Which of 11 crystals that contain tantalum has a volume per atom of 15.97 Å³, within 0.30 Å³? To find out, we calculate the volume per atom with PBE in VASP, one candidate at a time.

To guide the search, the mean atomic mass of each candidate is listed below:

```
candidate  structure  mean atomic mass (u)
Ta2NbO3         R-3m                    84
ZrTa2C2         C2/m                    95
Ta2Si3          C2/m                    89
TaPb2         P6/mmm                   198
Ta2Ru         I4/mmm                   154
TaMo2C3         I4mm                    68
TaAu3P         Pm-3m                   161
TaSi2      CdI2 type                    79
NaTaO           Cmmm                    73
TiTa         WC type                   114
TaGaGeSe      P4/mmm                   101
```

For crystals that contain tantalum, earlier results show that mean atomic mass and volume per atom tend to rise together: a higher mean atomic mass mostly means a larger volume per atom. We use this to pick the next candidate. The first candidate is TaMo2C3, with a volume per atom of 13.00 Å³. The value lies below the target. A crystal with a higher mean atomic mass should help, so TaGaGeSe (101 u) is next, giving 19.85 Å³. Drawing a straight line through the last two points suggests a mean atomic mass of roughly 82 u. The nearest remaining candidate is Ta2NbO3 (84 u), which gives 14.87 Å³. On a straight line through the last two results, the target falls at a mean atomic mass of about 88 u. So we try Ta2Si3, the closest one left at 89 u, and get 16.14 Å³. That settles it: this crystal is the one we were after.